I searched 12 tantalum-doped crystals that contain silicon for a substitution energy of 1.17 eV, allowing 0.06 eV. The calculations were made with PBE in the unnamed plane-wave code, one candidate after another. The following table gives the distance to the site's neighbours of the candidates, taken from earlier calculations.

| candidate | crystal structure | defect | mean distance to neighbours (Å) |
|---|---|---|---|
| TiNbSiGe | Cm | Ta-doped, cell of 32 atoms | 2.9074 |
| TiVSiGe | Pmm2 | Ta-doped, cell of 32 atoms | 2.8126 |
| HfSi | Pnma | Ta-doped, cell of 32 atoms | 2.7259 |
| HfPtSi | Pnma | Ta-doped, cell of 24 atoms | 3.0291 |
| ZrWMo2Si4 | Pmm2 | Ta-doped, cell of 32 atoms | 2.6234 |
| NbSiC2 | P3m1 | Ta-doped, cell of 32 atoms | 2.0662 |
| HfTiSi4 | Amm2 | Ta-doped, cell of 54 atoms | 2.7607 |
| HfTi3Si3Ge | Pm | Ta-doped, cell of 32 atoms | 2.7116 |
| V2CoNiSi2 | P-4m2 | Ta-doped, cell of 24 atoms | 2.6273 |
| WMoSi4 | P2 | Ta-doped, cell of 36 atoms | 2.6509 |
| TiSi | Cmmm | Ta-doped, cell of 32 atoms | 2.7837 |
| Si3PbC4 | P3m1 | Ta-doped, cell of 32 atoms | 2.0665 |

To choose the next candidate, I relied on earlier results for tantalum-doped crystals that contain silicon: those with a larger distance to the site's neighbours mostly show a higher substitution energy. For Ta-doped V2CoNiSi2, the first candidate, the result was −0.02 eV. Since this falls short of the target, I turned to a crystal with a larger distance to the site's neighbours, namely Ta-doped TiNbSiGe (2.9074 Å), and obtained 0.71 eV. To bring the value up, the next crystal needed a larger distance to the site's neighbours. I took Ta-doped HfPtSi, with 3.0291 Å, and the result was 1.17 eV. This is the crystal sought. The search took three runs in total.